Our goal: tune the biaxial strain in the (001) plane until the density of Ti2Al12WMo (I4/mmm) comes to 5.055 g/cm³, to within 0.010 g/cm³. Each run is a PBEsol calculation done in VASP 6.6.1. The settings we can run are -3, -2, -1 and 0 %, and those are the only ones available to us.

The first run is at 0 %, and it gives 4.810 g/cm³.

The value so far is too low. We know that stretching a crystal usually lowers its density, so the next setting should be on the side this points to. That is −1 %, and it gives 4.888 g/cm³.

The linear estimate from the last two runs is about −3.1 %. We take −3 %, the nearest setting we have, which gives 5.052 g/cm³.

That is within the tolerance, and the search stops after three runs.

For reference, the table collects all of those runs in sequence.

| strain (%) | density (g/cm³) |
|---|---|
| 0 | 4.810 |
| −1 | 4.888 |
| −3 | 5.052 |